### Tuning the lattice parameter c of SiGe (Cm) by pressure

At which pressure does the lattice parameter c of SiGe (Cm) come to 5.5323 Å? The answer is found by calculations with PBEsol in GPAW. A deviation of up to 0.0020 Å is accepted. The available settings are limited to 0, 0.5, 1 and 1.5 GPa.

The search starts at 0 GPa. The result is 5.5542 Å. The current value is too high. It is known that pressure usually shortens the lattice parameters. The search therefore moves to 0.5 GPa, which gives 5.5430 Å. The last two results define a straight line. This line meets the target at about 0.98 GPa. The next run uses the nearest setting, 1 GPa, and gives 5.5321 Å. This meets the tolerance. The workflow ends the search.